# Biaxial strain in the (001) plane as a control parameter for the density of ZrSO (P4/nmm)

This section describes a search for the biaxial strain in the (001) plane that brings the density of ZrSO (P4/nmm) to 5.907 g/cm³, with a tolerance of 0.010 g/cm³. All runs use LDA in CP2K 2026.2. No setting other than -1.5, -0.75, 0, +0.75 and +1.5 % can be used in a run.

The first run is made at −0.75 % and gives 5.929 g/cm³. The next setting is +0.75 %, since the value so far is too high and stretching a crystal usually lowers its density. The run with +0.75 % returns 5.817 g/cm³. Since the results at −0.75 % and +0.75 % bracket the target, a run at 0 % is carried out next and yields 5.873 g/cm³. The search is closed without a setting that meets the tolerance. For −0.75 % and 0 %, neighbouring settings, the results enclose the target of 5.907 g/cm³, but both miss it by more than allowed. −0.75 % gives the closer result, 5.929 g/cm³. From a linear fit through the two results, about −0.46 % is estimated for the target.